**A search over single layers for a given electron affinity**

Which of these 15 single layers has an electron affinity of 4.63 eV, within 0.10 eV? To find out, I calculate the electron affinity for one candidate at a time with RPBE in SIESTA 5.4.2. For reference, these are the band gaps of the candidates, known from earlier calculations:

| candidate | band gap (eV) |
|---|---|
| CrCl3 | 1.684 |
| CrI3 | 1.144 |
| BAs | 0.855 |
| MoTe2 | 0.960 |
| BN | 4.541 |
| SnS | 1.208 |
| CdPb3O4 | 2.264 |
| Sn2Se3S | 0.862 |
| Bi2Sb4Te3Se6 | 0.745 |
| Bi2As4Te3Se6 | 0.702 |
| SnSe | 1.025 |
| Zr2Se3S | 0.680 |
| PtSe2 | 1.335 |
| SnO | 2.917 |
| CrBr3 | 1.448 |

The choice was guided by earlier results for single layers, where those with a larger band gap mostly had a smaller electron affinity.

The first candidate was Bi2Sb4Te3Se6, with an electron affinity of 4.86 eV. The value is too high, so the next choice was MoTe2, whose band gap is larger at 0.960 eV. It came out at 3.83 eV. The result lies below the target. The next candidate was BAs, with a smaller band gap of 0.855 eV, and it gave 3.97 eV. After three runs, the search has come up empty. Going by the results so far and the rule we used to steer it, the crystal we want should have a band gap between 0.745 eV and 0.855 eV, but none of the remaining candidates falls in that range. The closest we got was Bi2Sb4Te3Se6, at 4.86 eV.